Which of 10 point defects in crystals that contain phosphorus has a change in volume per atom of 1.6 %, within 0.1 %? To answer this, GFN1-xTB calculations in tblite 0.8.0 were run for one candidate at a time.

Earlier calculations had already given the distance to the site's neighbours for every candidate. These values are shown in the table.

| candidate | crystal structure | defect | mean distance to neighbours (Å) |
|---|---|---|---|
| AlIn4P5 | R3m | As-doped, cell of 30 atoms | 2.630 |
| Al2GaInP4 | P-4m2 | 6.25% Bi | 2.627 |
| In5As2P3 | Imm2 | Pb-doped, cell of 30 atoms | 2.662 |
| Al4AsP3 | Pm | 25% Zn | 2.553 |
| GaInP2 | P-4m2 | Mg-doped, cell of 32 atoms | 2.468 |
| Al2Ga5As6P | R3m | Te-doped, cell of 42 atoms | 2.746 |
| InP | zinc blende | 6.25% Sn | 2.523 |
| AlGaAsP | R3m | Cd-doped, cell of 28 atoms | 2.671 |
| AlIn5AsP5 | P3m1 | Ga-doped, cell of 48 atoms | 2.484 |
| Al2In5P7 | R3m | Hg-doped, cell of 42 atoms | 2.668 |

Among point defects in crystals that contain phosphorus, a larger distance to the site's neighbours had mostly gone with a larger change in volume per atom in earlier results. The search used this as a guide, within point defects in crystals that contain phosphorus only. The first calculation, for Hg-doped Al2In5P7, returned 0.8 %. Since the value fell short of the target, Te-doped Al2Ga5As6P was chosen for its larger distance to the site's neighbours of 2.746 Å. Its result was 2.5 %. The result lay above the target. The next candidate, Cd-doped AlGaAsP, had a smaller distance to the site's neighbours (2.671 Å) and gave 1.6 %. It matched 1.6 % within the tolerance, which identified it as the crystal looked for. The search took three runs.